Question: which of 8 chromium-doped crystals has a change in volume per atom of -3.0 %, within 0.1 %? The change in volume per atom is calculated for one candidate at a time with r2SCAN+rVV10 in VASP.

Below are the candidates with their distance to the site's neighbours, obtained in earlier calculations.

| candidate | crystal structure | defect | mean distance to neighbours (Å) |
|---|---|---|---|
| WMo3Te7Se | P3m1 | Cr-doped, cell of 48 atoms | 2.64 |
| NbWSe4 | P-3m1 | Cr-doped, cell of 36 atoms | 2.48 |
| TaWMo2Se8 | P-6m2 | Cr-doped, cell of 36 atoms | 2.46 |
| WSe2 | P6_3/mmc | Cr-doped, cell of 24 atoms | 2.46 |
| WTe2 | P6_3/mmc | Cr-doped, cell of 24 atoms | 2.65 |
| NbMoSe2S2 | P-6m2 | Cr-doped, cell of 24 atoms | 2.46 |
| HfS2 | CdI2 type | Cr-doped, cell of 27 atoms | 2.45 |
| WMoTeSe3 | P3m1 | Cr-doped, cell of 24 atoms | 2.47 |

For chromium-doped crystals, earlier results link a larger distance to the site's neighbours to a larger change in volume per atom in most cases. The choice of candidates follows that trend.

Cr-doped TaWMo2Se8 was calculated first and gives -0.5 %. Too high. Moving to a smaller distance to the site's neighbours, the next candidate is Cr-doped HfS2 (2.45 Å), which gives -3.1 %. That matches the target of -3.0 %, and the search ends after two runs.